## Searching among crystals that contain nitrogen for a target Young's modulus

The search covers 11 crystals that contain nitrogen, of which one with a Young's modulus of 126.0 GPa, to within 10.0 GPa, is required. Each candidate is calculated individually with PET-OMAD-S in UPET 0.3.1.

The volume per atom of each candidate is known from earlier calculations and is listed below.

| candidate | structure | volume per atom (Å³) |
|---|---|---|
| Al4Ga2As5N | P3m1 | 20.817 |
| TaMoN2 | P-3m1 | 10.213 |
| TiAlN2 | I-42d | 11.239 |
| ZrNb7N8 | Cmmm | 10.641 |
| Al6As2PN3 | Cm | 15.281 |
| VMo3N4 | P-6m2 | 9.505 |
| Zr2HfCN2 | P3m1 | 11.957 |
| Ga3BiN2 | I-4m2 | 16.808 |
| YSc2AlN4 | Pm | 13.362 |
| AlIn3Sb3N | Pmm2 | 27.341 |
| GaAlN2 | Pmn2_1 | 10.925 |

The choice is guided by a trend in earlier results for crystals that contain nitrogen: those with a larger volume per atom mostly show a lower Young's modulus.

For TaMoN2, the first candidate, the calculation yields 518.3 GPa. Being too high, this value points to a crystal with a larger volume per atom. Al4Ga2As5N, with 20.817 Å³, is calculated next and gives 63.1 GPa. The result lies below the target. A candidate with a smaller volume per atom is therefore selected, namely Ga3BiN2, at 16.808 Å³, and its calculation yields 56.2 GPa. Contrary to the rule of thumb, the calculation for Ga3BiN2 moves the result away from the target, so factors other than the volume per atom must play a part. The search continues. Being too low, this value points to a crystal with a smaller volume per atom. Al6As2PN3, with 15.281 Å³, is calculated next and gives 131.0 GPa. This crystal is therefore the one sought, and the search ends.